At which biaxial strain in the (001) plane does the minimum optical phonon frequency of SnO2 (rutile) come to 64.1 cm⁻¹, within 1.0 cm⁻¹? This was determined from LDA calculations in SIESTA. Runs can only be performed at the following settings: 0, +0.5, +1 and +1.5 %.

A first calculation was made at +1.5 %, giving 81.1 cm⁻¹. +0.5 % was taken next, giving 63.6 cm⁻¹. This follows because the first run, made at an extreme setting, was too high, so only settings on one side were left. The target of 64.1 cm⁻¹ is thus met within tolerance, and the search stops here. Interpolating between the runs, a value of exactly 64.1 cm⁻¹ is estimated at about +0.529 %.